The question here is at which share of Se replaced by Te the Young's modulus of ZnSe (zinc blende) comes to 76.30 GPa, to within 0.60 GPa. Calculations with PBEsol in VASP 6.6.1 are used to find it. Keep in mind that runs are possible at 0, 25, 50, 75 and 100 % and at no other settings.

Our starting point is 50 %. There the result is 65.63 GPa. This is too low, and a single run does not tell us which way to go, so we make a second run at 100 %. It gives 63.23 GPa.

The last step went the wrong way, so we try 25 %, on the other side. This gives 71.71 GPa. We moved in the right direction but did not go far enough. The next run is at 0 %, further on, and gives 75.97 GPa. This value is close enough to the target, so the search is finished.